Target: a minimum direct gap of 1.58 eV, with a tolerance of 0.10 eV. Candidates: 16 crystals that contain aluminium. Each is calculated in turn with PBEsol in SIESTA 5.4.2. Before these calculations, the structures were relaxed with PBE. The table below gives the known mean atomic mass of every candidate.

```
candidate           mean atomic mass (u)
YScAl2N4 (Cmmm)                    30.48
AlIn3O6 (R3)                       46.74
LuYAl2O6 (P4/mmm)                  41.38
NbAlSi2O8 (I-4m2)                  25.34
ScAl2BP4 (P3m1)                    29.20
TaAlSn2O6 (P4/mmm)                 54.13
YAl3N4 (P3m1)                      28.23
GaAlP2 (P3m1)                      39.66
Al4GeO8 (C2/m)                     23.73
AlInO3 (Cm)                        37.96
ZnAlInO4 (R3m)                     38.74
YAlGa2N4 (Pm)                      38.92
ScAl3N4 (P-43m)                    22.74
Al3GaAs3P (R3m)                    50.80
Ti2AlPd2P (R3m)                    61.09
Y2Al5BN8 (P3m1)                    27.22
```

The choice is guided by earlier results for crystals that contain aluminium, where a higher mean atomic mass mostly went along with a smaller minimum direct gap.

First up is YAlGa2N4, which gives 1.97 eV. That result is too high, so a crystal with a higher mean atomic mass comes next: LuYAl2O6, whose mean atomic mass is 41.38 u. It gives 3.15 eV. With LuYAl2O6, the value moved the wrong way despite the guide, which shows that the mean atomic mass does not decide everything. We carry on. Since the result exceeds the target, the next candidate has a higher mean atomic mass. I took Ti2AlPd2P (61.09 u) and obtained 0.55 eV. Drawing a straight line through the two latest results gives a mean atomic mass of about 53.28 u. We take TaAlSn2O6, at 54.13 u the closest of those left, and get 1.09 eV. Following a straight line through the last two points, we look for a mean atomic mass near 47.81 u. That leads to AlIn3O6 (46.74 u), with a result of 1.54 eV. That matches the target within the tolerance. This crystal is the one we were looking for.